## Target band gap for Mg7ZnO8 (P2/m): search over biaxial strain in the (010) plane

The biaxial strain in the (010) plane is sought at which Mg7ZnO8 (P2/m) has a band gap of 3.193 eV, to within 0.040 eV. The band gap is calculated with PBE using Quantum ESPRESSO. Runs can be performed at -3, -1.5, 0, +1.5 and +3 %, and at no other setting.

At 0 %, the first run yields 3.634 eV.

The value is too high. One run does not indicate the direction, so a second run follows at +3 %, giving 3.169 eV.

The run at +3 % gives 3.169 eV, which meets the target of 3.193 eV. The search took two runs.

Between the runs, the interpolated setting for exactly 3.193 eV is about +2.85 %.